# Locating a desired value of ionisation energy among films that contain oxygen

Which of 8 films that contain oxygen comes to an ionisation energy of 7.42 eV, within 0.10 eV, was determined through successive PBEsol calculations in CP2K 2026.2, one candidate per run. The underlying structures are those obtained from an earlier relaxation with HSE06.

For each candidate, the band gap had already been calculated. These values are as follows.

```json
[
  {"candidate": "Ca2Ge3O8(110)", "crystal structure": "C2/m", "film": "15.4 Å", "band gap (eV)": 3.03},
  {"candidate": "MgGeO3(10-11)", "crystal structure": "R-3", "film": "16.4 Å", "band gap (eV)": 2.59},
  {"candidate": "Mg2V2O7(110)", "crystal structure": "C2/m", "film": "10.1 Å", "band gap (eV)": 2.93},
  {"candidate": "Ba3MoO6(010)", "crystal structure": "C2/m", "film": "6.0 Å", "band gap (eV)": 2.63},
  {"candidate": "Ba2Cu2O3(100)", "crystal structure": "C2/m", "film": "12.9 Å", "band gap (eV)": 1.67},
  {"candidate": "LaNbO4(110)", "crystal structure": "C2/c", "film": "4.9 Å", "band gap (eV)": 4.29},
  {"candidate": "LaTaO4(110)", "crystal structure": "Cmc2_1", "film": "3.8 Å", "band gap (eV)": 4.20},
  {"candidate": "HfO2(100)", "crystal structure": "P2_1/c", "film": "15.1 Å", "band gap (eV)": 3.75}
]
```

For films that contain oxygen, earlier calculations indicate that the ionisation energy is mostly higher where the band gap is larger. The search made use of this.

1. The initial candidate, MgGeO3(10-11), has a calculated ionisation energy of 5.89 eV.
2. Too low a value calls for a larger band gap, so Ca2Ge3O8(110), with 3.03 eV, follows and gives 6.86 eV.
3. As the value is below the target, HfO2(100) is chosen next for its larger band gap of 3.75 eV, and it gives 7.48 eV.

Its result meets the target of 7.42 eV within the tolerance, which identifies it as the crystal sought.